Calculations with PBE in VASP are used to find at which strain along [11-20] under uniaxial stress the volume per atom of GaIn3Sb2As2 (R3m) comes to 31.288 Å³, within 0.010 Å³. Runs could be performed at -1, -0.5, 0, +0.5 and +1 % and at no other settings.

A first calculation at +0.5 % gives 31.497 Å³. The value so far was too high. Since stretching a crystal usually gives it more volume, the next run moved to -0.5 %, which gave 31.367 Å³. By a linear estimate from the last two runs, the target lies at about -1.11 %. At -1 %, the nearest setting available, the value is 31.288 Å³. The result falls within the tolerance, which concluded the search.